Calculations at the PET-OMat-S level with UPET were used to find the share of Ni replaced by Fe for which the formation energy of MnCoNi6 (P4/mmm) equals 0.028 eV/atom to within 0.006 eV/atom. Runs can be performed only at the settings 0, 16.7, 50 and 83.3 %, and no intermediate values are accessible.

The search was started at 50 %, where 0.016 eV/atom was found.
As the result fell short of the target and one run does not indicate the direction, a second calculation was performed at 16.7 %, yielding -0.016 eV/atom.
Since the previous change moved the result away from the target, the next run was made on the opposite side, at 83.3 %, yielding 0.046 eV/atom.
The target of 0.028 eV/atom falls between the results obtained with 50 % and 83.3 %, which are neighbouring settings, yet neither result lies within the tolerance. The nearer value, 0.016 eV/atom, corresponds to 50 %. An estimate of approximately 63 % is obtained by linear interpolation.